Matching a target band gap within crystals that contain aluminium

Target: a band gap of 2.873 eV, within 0.100 eV. Candidates: 10 crystals that contain aluminium. I calculate them one by one with PBE+D3, in PySCF. Structural relaxation was done separately, with PBEsol. The table gives the known mean atomic mass of every candidate.

| candidate | structure | mean atomic mass (u) |
|---|---|---|
| AlAs | zinc blende | 51.0 |
| Al2Ga3InSb6 | P3m1 | 92.4 |
| AlIn6Sb4P3 | R3m | 92.6 |
| AlGa2BN4 | Pm | 29.2 |
| Al2SbAs | P-4m2 | 62.7 |
| Al2GaIn3Sb6 | P-4m2 | 99.9 |
| AlInP2 | P-4m2 | 50.9 |
| Al3SbAs2 | P3m1 | 58.8 |
| GaAlN2 | P3m1 | 31.2 |
| AlGa2BAs4 | Pm | 59.6 |

My choice follows earlier results for crystals that contain aluminium, in which the band gap is mostly smaller where the mean atomic mass is higher. I begin with AlAs and get a band gap of 1.639 eV. That is below the target. Next is AlGa2BN4, with a lower mean atomic mass of 29.2 u. Result: 2.949 eV. This crystal meets the target. Done after two runs.